This study identifies, by calculation, the shear strain ε_xy required for the energy above the undeformed crystal of TiC (rock salt) to equal 8.3 meV/atom within 0.4 meV/atom. All runs use LDA as implemented in the unnamed plane-wave code. The settings considered here are limited to +0.29, +0.57, +0.86, +1.14, +1.43, +1.71 and +2 %.

The search begins at +0.29 %, where the value is 0.2 meV/atom. The result to date is too low. It is established that the energy rises as the crystal is deformed further, so the search continues with +0.86 %, for which a value of 1.6 meV/atom is obtained. Although the last step approached the target, it fell short, so a run further on, at +1.14 %, is made. This yields 2.8 meV/atom. The last step moved in the right direction but not far enough, so the next run is at +1.43 %, further along. It gives 4.4 meV/atom. The last step went the right way but stopped short of the target, so +1.71 % is tried next, returning 6.3 meV/atom. Moving further in the same direction, to +2 %, is required, as the last step did not go far enough. The result is 8.6 meV/atom. This value meets the target within the tolerance, and no further calculations are required.